The aim is to determine at which pressure the density of states near the Fermi level of Ni2AsBr (P-6m2) reaches 0.52 states/eV per atom, within 0.01 states/eV per atom. This is addressed with calculations at the PBEsol level in FLEUR. Calculations are available only at 0, 5, 10 and 15 GPa.

The search begins at 15 GPa, where the result is 0.49 states/eV per atom. A value that is too low at the very edge of the range leaves only one direction open. Accordingly, 10 GPa is tried next, with a result of 0.52 states/eV per atom. This lies within the tolerance, and no further runs are required.